At which pressure does the lattice parameter b of ZnCd2F6 (Immm) reach 5.2863 Å, within 0.0070 Å? Calculations with rev-vdW-DF2 in VASP answer this. Runs are possible only at 0, 3, 6 and 12 GPa.

The first run is at 0 GPa and gives 5.3277 Å. So far the value is too high. It is known that pressure usually shortens the lattice parameters. This points to 6 GPa as the next setting. The result is 5.2465 Å.

Joined by a straight line, the last two runs reach the target at about 3.1 GPa. So the next run is at 3 GPa, the nearest setting available. It gives 5.2845 Å. This lies within the tolerance. The search ends after three runs.